At which strain along [010] under uniaxial stress does the volume per atom of Al4AsP3 (Amm2) reach 21.14 Å³, within 0.02 Å³? We answer this with PBEsol calculations in the unnamed code. Runs are only possible at the following settings: -1.2, 0, +1.2 and +2.4 %.

At 0 %, the starting point, the result is 21.03 Å³.

It is well established that stretching a crystal usually gives it more volume. With the current value too low, the sensible next choice is +1.2 %, and it yields 21.14 Å³.

With the result inside the tolerance around the target of 21.14 Å³, the search is complete.